Finding the biaxial strain in the (100) plane at which Cd8Te6SeS (Pmm2) reaches a target band gap

The task is to tune the biaxial strain in the (100) plane for Cd8Te6SeS (Pmm2) until its band gap is 1.188 eV, give or take 0.009 eV. Each run is an HSE06@PBE calculation in GPAW. The crystal structures were relaxed beforehand with PBE. Only -1, -0.5, 0, +0.5 and +1 % can be used as settings.

Starting at +0.5 % gives 1.097 eV. That is below the target. A single run cannot tell the direction, so we also try 0 %. It gives 1.143 eV. A straight line through the last two runs reaches the target at about -0.49 %. The nearest available setting is -0.5 %. It gives 1.188 eV. Close enough. The search stops after three runs.